Among 13 crystals of space group P-6m2 that contain nitrogen, we look for a maximum atomic spin moment of 2.1 μB, within 0.1 μB. One candidate at a time, PBE calculations in Quantum ESPRESSO give the maximum atomic spin moment. We start from the mean nearest-neighbour distance of each candidate, which earlier calculations provide. These values appear in the table below.

```
candidate  mean nearest-neighbour distance (Å)
NbCrN2                                   2.114
Sc2MnSiN4                                1.985
ZrTiN2                                   2.198
CrWN2                                    2.125
Ti2TaN3                                  2.176
Sc2CoSiN4                                1.939
CrW2N3                                   2.144
Sc2CrSiN4                                1.997
TaMnN2                                   2.155
ZrCrN2                                   2.130
MnMoN2                                   2.124
TiNbN2                                   2.165
TiPbN2                                   2.229
```

Earlier results for crystals of space group P-6m2 that contain nitrogen suggest a rule of thumb. If the mean nearest-neighbour distance is larger, the maximum atomic spin moment is mostly smaller, and this steers the search.

The first candidate is MnMoN2, and its maximum atomic spin moment comes out as 2.6 μB. Too high, so we pick Ti2TaN3, with a larger mean nearest-neighbour distance of 2.176 Å, and get 0.3 μB. From the last two points, a straight line gave about 2.135 Å for the mean nearest-neighbour distance at the target. ZrCrN2, with 2.130 Å, was nearest among those left and gave 2.1 μB. So this crystal is the one we look for, found after three runs.